### The uniaxial stress of ZrTiSi4 (Amm2) as a function of strain along [010] under uniaxial stress: search for the target value

For ZrTiSi4 (Amm2), the strain along [010] under uniaxial stress giving a uniaxial stress of 0.91 GPa within 0.20 GPa is located with PET-OMAD-S calculations in UPET. The settings available for runs are limited to -1, -0.5, +0.5 and +1 %.

At -1 %, a value of -1.62 GPa is obtained. It is known that more stretching needs more tensile stress. With the current value too low, +0.5 % was therefore chosen next, and 0.90 GPa was obtained. Since the target is reached within the tolerance, the search is complete.